The task is to identify which of 9 crystals of three elements has an effective electron mass of 0.286 mₑ within 0.010 mₑ. Candidates are calculated one after another with PBEsol, using Elk. The structures used here were obtained from a previous relaxation with r2SCAN. Values of band gap from earlier calculations are given below for all candidates.

```
candidate,band gap (eV)
ZrIrSb (half-Heusler),1.40
ZrSO (half-Heusler),1.09
SrMg2N2 (P-3m1),1.80
GaBP2 (P-4m2),0.34
CsCaH3 (cubic perovskite),2.94
Mg2CdN2 (P-3m1),0.46
K3AuO (Pm-3m),0.49
TaRuP (half-Heusler),0.51
KAgCl2 (P-3m1),2.48
```

In earlier results for crystals of three elements, the band gap and the effective electron mass mostly increase together. This relation, limited to crystals of three elements, served as a guide in the search. The calculation for ZrSO, chosen as the first candidate, gives 0.443 mₑ. Since the value is too high, the search moves to a smaller band gap. For GaBP2, with 0.34 eV, 0.256 mₑ is obtained. A linear estimate from the two most recent results points to a band gap of about 0.46 eV. The nearest remaining candidate is Mg2CdN2, with 0.46 eV, for which 0.099 mₑ is obtained. The rule of thumb is not followed by Mg2CdN2, whose result moved away from the target. Factors other than the band gap therefore play a role, and the search is continued. As the value falls short of the target, a candidate with a larger band gap is chosen, namely TaRuP (0.51 eV), which yields 0.291 mₑ. This is within the tolerance of the target, 0.286 mₑ, and this crystal is therefore identified as the one sought. The search ended after four runs.